The share of Ga replaced by Al at which Ga2PbO4 (Ama2) has a volume per atom of 14.621 Å³ (tolerance 0.040 Å³) is determined from a series of PBEsol calculations with VASP. Calculations are available only at 0, 25, 50, 75 and 100 %.

The first run, at 100 %, gives 14.187 Å³. The value from the first run, taken at the outermost setting, was too low. This left one side of the range open, and 75 % was tried next, with the result 14.405 Å³.

By a linear estimate from the two latest runs, the target lies at about 50 %. The run is made at 50 %, the nearest possible setting, and gives 14.621 Å³. The deviation from the target 14.621 Å³ is within the tolerance, so the search stops here.